**Finding the biaxial strain in the (0001) plane that gives SiSnC2 (P6_3mc) the wanted minimum direct gap**

We looked for the biaxial strain in the (0001) plane at which the minimum direct gap of SiSnC2 (P6_3mc) comes to 2.035 eV, give or take 0.006 eV. All runs were done with WC in Elk. These calculations start from structures that were relaxed with PBE beforehand. Runs exist for -2.4, -1.6, -0.8 and 0 % and for no other settings.

The first run, at 0 %, gives 2.050 eV.

An extreme setting was tried first. The value there is too high. Only one direction is left open. Setting -1.6 % is run next. It yields 1.992 eV.

Somewhere between -1.6 % and 0 % the target is reached. A run at -0.8 %, in that range, gives 2.035 eV.

It is within the tolerance, so the search is done after three runs.